This memo tracks a search: for Zr2HfTiO8 (I-42m), what biaxial strain in the (001) plane brings the minimum optical phonon frequency to 87.32 cm⁻¹ within 0.90 cm⁻¹? Each run uses r2SCAN in the unnamed plane-wave code. Keep in mind that the calculations can only be done at 0, +0.75, +1.5 and +2.25 %.

Starting point: 0 %, which gives 105.17 cm⁻¹. Run one was already at the end of the range, and the value was too high. That leaves one direction to go, so the next run used +1.5 %. Result: 94.82 cm⁻¹. A straight line through the last two runs reaches the target at about +2.59 %. The nearest available setting is +2.25 %, which gives 86.88 cm⁻¹. That is inside the tolerance, so the search stops here after three runs.